This example shows how to search 9 crystals that contain calcium for an effective electron mass of 0.194 mₑ, to within 0.020 mₑ, by calculating the effective electron mass of one candidate at a time with LDA (VWN) in FLEUR. A separate method, PBE, was used to relax the crystal structures before these calculations were run. Earlier calculations give the band gap for every candidate, as shown here.

```json
[
  {"candidate": "Ca2ZrSnO6", "structure": "P4/mmm", "band gap (eV)": 2.5},
  {"candidate": "Ca3ZnF8", "structure": "Cmmm", "band gap (eV)": 4.9},
  {"candidate": "CaZrO3", "structure": "cubic perovskite", "band gap (eV)": 3.2},
  {"candidate": "Ca6BiSbN2", "structure": "Fm-3m", "band gap (eV)": 0.4},
  {"candidate": "CaTiO3", "structure": "cubic perovskite", "band gap (eV)": 1.8},
  {"candidate": "Ca4SnPbO8", "structure": "P2/m", "band gap (eV)": 1.8},
  {"candidate": "CaMgTeSe", "structure": "R3m", "band gap (eV)": 1.7},
  {"candidate": "Ca3PbF8", "structure": "Pm-3m", "band gap (eV)": 4.9},
  {"candidate": "CaSnO3", "structure": "cubic perovskite", "band gap (eV)": 1.2}
]
```

For crystals that contain calcium, earlier results suggest that the effective electron mass is mostly larger where the band gap is larger. This is our guide in choosing the next candidate.

We begin with Ca6BiSbN2, which gives an effective electron mass of 0.147 mₑ. We are below the target, so we go to CaSnO3, whose band gap is larger at 1.2 eV. This gives 0.199 mₑ. The result is near enough to 0.194 mₑ, and this crystal is the one we wanted.